Which of 11 films with (11-20) faces comes to an electron affinity of 2.57 eV, within 0.06 eV, was determined through successive RPBE calculations in VASP 6.6.1, one candidate per run. Before the calculations, the structures were relaxed with PBEsol. The band gap of each candidate is known from earlier calculations and is listed in the following table.

| candidate | crystal structure | film | band gap (eV) |
|---|---|---|---|
| Al2AsP(11-20) | R3m | 7.9 Å | 1.269 |
| CdPbSe2(11-20) | R-3m | 8.3 Å | 1.133 |
| Pb5Te2Se2S(11-20) | R3m | 8.8 Å | 1.076 |
| ScAlO3(11-20) | R3c | 7.6 Å | 3.817 |
| Ga2SbAs(11-20) | R3m | 8.3 Å | 0.825 |
| Si3Ge(11-20) | R3m | 3.9 Å, H-capped | 2.184 |
| InN(11-20) | wurtzite | 7.1 Å | 0.576 |
| AlBSbAs(11-20) | R3m | 7.7 Å | 0.597 |
| MgTiAu2Ge2(11-20) | R3m | 4.3 Å | 0.226 |
| AlCuO2(11-20) | P6_3/mmc | 7.1 Å | 1.577 |
| GaInSb2(11-20) | P3m1 | 6.7 Å | 0.536 |

For films with (11-20) faces, earlier calculations indicate that the electron affinity is mostly smaller where the band gap is larger. The search made use of this. The first candidate is GaInSb2(11-20), whose electron affinity comes out as 4.25 eV. Since the value exceeds the target, the next candidate is ScAlO3(11-20), whose band gap is larger at 3.817 eV. Its result is 2.57 eV. This crystal is therefore the one that was sought, and the search ended there.